**ZnSnO2 (Pm): setting the mean nearest-neighbour distance through the choice of pressure**

The question is at which pressure the mean nearest-neighbour distance of ZnSnO2 (Pm) reaches 2.089 Å, within 0.002 Å. I approached it with MACE-MPA-0 calculations in MACE 0.3.16. It should be said that the calculations are restricted to 0, 4, 8 and 16 GPa.

At 16 GPa, the calculation gives 2.061 Å. Because pressure usually brings the atoms closer together, and the current value is too low, the appropriate next step is 8 GPa. The run there gives 2.079 Å.

Drawing a straight line through the two most recent points puts the target near 3.6 GPa, so the next run is at 4 GPa, the closest setting available, and it yields 2.089 Å. With the result inside the tolerance, the search stops at this point.